### Choice of biaxial strain in the (001) plane for a target band gap in SiGeO4 (I4_1md)

At what biaxial strain in the (001) plane does SiGeO4 (I4_1md) have a band gap of 3.10 eV, to within 0.03 eV? I find out with calculations in VASP, using BEEF-vdW. I can only run calculations at the following settings: -3, -1.5, 0, +1.5 and +3 %.

A first calculation at 0 % yields 2.76 eV. This lies too low, but from one point I cannot tell which way the setting should move. A second run at +3 % gives 2.53 eV. From the last two runs, a straight line points to about −4.4 %. At −3 %, the nearest available setting, the result is 3.12 eV. This meets the target of 3.10 eV within the tolerance, so no further run is needed.

The table below gathers every run from this entry, in the order I carried them out.

| strain (%) | band gap (eV) |
|---|---|
| 0 | 2.76 |
| 3 | 2.53 |
| −3 | 3.12 |